Target maximum zone-centre phonon frequency without LO shift in crystals that contain cadmium

We look for a maximum zone-centre phonon frequency without LO shift of 342 cm⁻¹, within 8 cm⁻¹, among 10 crystals that contain cadmium. Each candidate gets its own PBEsol calculation in the unnamed plane-wave code.

The following table gives the mean atomic mass, known in advance, for all candidates:

| candidate | structure | mean atomic mass (u) |
|---|---|---|
| MgCdHg3Te5 | Imm2 | 137.6 |
| Ga4CdBi4S | R3m | 125.9 |
| Al3Cd | P-6m2 | 48.3 |
| MgCdHg3Se5 | Imm2 | 113.3 |
| MgCd5Te4Se2 | P3m1 | 104.6 |
| CaCdSi2O6 | C2/c | 30.5 |
| MgCdHg3S5 | Imm2 | 89.9 |
| Li2CdCo6Si3 | Cmmm | 47.0 |
| GaInCdTe4 | I-4 | 115.3 |
| Ba2CdSe2F2 | P-4m2 | 83.3 |

Earlier results for crystals that contain cadmium show that a higher mean atomic mass mostly goes with a lower maximum zone-centre phonon frequency without LO shift. This guides the choice among these candidates.

1. The first candidate is CaCdSi2O6. Its maximum zone-centre phonon frequency without LO shift comes out at 1036 cm⁻¹.
2. This is too high. The next candidate should have a higher mean atomic mass. MgCdHg3Te5, at 137.6 u, gives 258 cm⁻¹.
3. The last two results, joined by a straight line, suggest a mean atomic mass of about 126.0 u. Next is Ga4CdBi4S, whose mean atomic mass of 125.9 u comes nearest. It gives 302 cm⁻¹.
4. A linear estimate from the last two results points to a mean atomic mass of about 115.3 u. The closest candidate left is GaInCdTe4, with 115.3 u. Its result is 210 cm⁻¹.
5. With GaInCdTe4, the value went the wrong way. The mean atomic mass alone does not decide the outcome. We go on. Since the result is too low, the next choice is MgCdHg3S5, with a lower mean atomic mass of 89.9 u. The calculation gives 343 cm⁻¹.

The result matches the target within the tolerance. The search ends with this crystal after five runs.